Target: a density of 5.495 g/cm³ for Ga2In4Sb3P3 (C2), within 0.020 g/cm³. Variable: share of P replaced by As. Method: PET-MAD-S 1.6 in UPET. For this search, runs are limited to 0, 33.3, 66.7 and 100 %.

At 0 %, the first calculation yields 5.245 g/cm³.

The first run used the outermost setting and gave a value that is too low. Only settings on one side remain, so the next run uses 33.3 %. It gives 5.366 g/cm³.

Fitting a straight line to the last two results puts the target near 69 %. The run is made at 66.7 %, the nearest available setting, and gives 5.482 g/cm³.

This is within the tolerance of the target, and the search stops after three runs.